For NbP (I4_1md), find the pressure at which the lattice parameter c comes to 11.1682 Å within 0.0100 Å. Each run is a calculation with PBEsol in VASP. Only the following settings are available: 0, 2.5, 5 and 7.5 GPa.

A first calculation at 0 GPa yields 11.2847 Å. Here the value is too high. It is known that pressure usually shortens the lattice parameters, so 2.5 GPa is chosen next. The run gives 11.2051 Å. Right direction, too short a step: 5 GPa is tried next and gives 11.1471 Å. Neither 2.5 GPa nor 5 GPa gives a result within the tolerance, although the target of 11.1682 Å lies between them and no setting exists in between. The nearer one is 5 GPa, which gives 11.1471 Å. Interpolating linearly, the target would be reached at about 4.1 GPa.

For reference, here are all the runs in the sequence in which they were made.

```
pressure (GPa)	c (Å)
0	11.2847
2.5	11.2051
5	11.1471
```